Using PBEsol in GPAW, we calculate the lattice parameter a of RbAuI3 (C2/m) at several settings of the share of I replaced by Br, looking for the one that gives 12.918 Å within 0.005 Å. Runs are available at 0, 66.7, 83.3 and 100 % and at no other settings.

A first calculation at 0 % yields 13.347 Å.

The value from the first run, made at the end of the range, is too high. The remaining settings all lie on one side, so 66.7 % comes next. It yields 12.931 Å.

Since the last step helped but fell short, the next run is at 100 %, further along. It gives 12.764 Å.

The runs at 66.7 % and 100 % fall on either side of the target. We therefore try 83.3 %, which lies between them, and get 12.919 Å.

This is within the tolerance of the target, so the search ends here after four runs.